Search over share of Zn replaced by Cd for a target lattice parameter b of MgZn4O5 (Cm)

Calculations with SevenNet-l3i5 in SevenNet are used to find the share of Zn replaced by Cd at which the lattice parameter b of MgZn4O5 (Cm) comes to 3.5476 Å, within 0.0100 Å. The choice of setting is confined to 0, 25, 50, 75 and 100 %, as runs cannot be performed anywhere else.

A first run was made at 50 %, giving 3.3928 Å. The result is too low. Since one run does not show which way to go, a second run was made at 0 %, giving 3.2757 Å. Since the last step moved away from the target, a run on the other side, at 75 %, was made and gave 3.4595 Å. The next run was made further along, at 100 %, because the last step had not gone far enough. It gave 3.5449 Å. The tolerance is met, so the search is ended here.